The density of Sc2TaVO8 (I-4) depends on the biaxial strain in the (001) plane. Using MACE-MPA-0 in MACE, we search for the setting that brings it to 5.713 g/cm³, within 0.010 g/cm³. Only the settings -3, -2, -1 and 0 % can be used in the calculations.

The run at 0 % serves as a starting point and gives 5.569 g/cm³.

Because the current value is too low and stretching a crystal usually lowers its density, the setting is moved accordingly. The run at -1 % gives 5.630 g/cm³.

The last two runs suggest, by a linear estimate, a setting of about -2.4 %. The closest one available is -2 %, and it yields 5.688 g/cm³.

The value moved toward the target without reaching it. Continuing in the same direction, -3 % gives 5.740 g/cm³.

Since -3 % and -2 % are neighbouring settings whose results bracket the target of 5.713 g/cm³, and neither result is within the tolerance, no available setting satisfies the condition. The nearest result is 5.688 g/cm³, obtained with -2 %. By linear interpolation the target corresponds to about -2.5 %.